Search for a specified effective hole mass among crystals of space group P-4m2

Among 13 crystals of space group P-4m2, a crystal with an effective hole mass of 1.30 mₑ within 0.09 mₑ is sought. The effective hole mass is obtained for one candidate after another from r2SCAN calculations in VASP. All crystal structures had been relaxed with PBE before the present calculations were made.

The table below lists the band gap of each candidate, as known from earlier calculations.

| candidate | band gap (eV) |
|---|---|
| InAlN2 | 1.43 |
| LaTaO4 | 2.39 |
| Zr2TiGeO8 | 1.68 |
| GaAlN2 | 3.15 |
| Cd2TeS | 0.86 |
| YTaO4 | 2.80 |
| Zr2HfTiS8 | 0.60 |
| YNbO4 | 2.07 |
| Zr2HfTiSe8 | 0.37 |
| NbBiO4 | 0.75 |
| Lu2TaNbSi4O16 | 3.11 |
| ScTaO4 | 2.99 |
| ScAlN2 | 2.59 |

For crystals of space group P-4m2, earlier results indicate that the effective hole mass is mostly larger where the band gap is larger. This trend is used to select the next candidate.

The first candidate is Lu2TaNbSi4O16, whose effective hole mass comes out as 2.45 mₑ. To lower the result, the next crystal has a smaller band gap: ScAlN2, at 2.59 eV. Its calculation gives 1.92 mₑ. Using a linear estimate from the last two results, the target corresponds to a band gap of about 1.98 eV. YNbO4 is closest with 2.07 eV, and its calculation yields 1.45 mₑ. A straight line through the last two results puts the target at a band gap of about 1.90 eV. Of the remaining candidates, Zr2TiGeO8 comes nearest (1.68 eV), and it gives 1.32 mₑ. This crystal meets the target of 1.30 mₑ within the tolerance and is the one sought.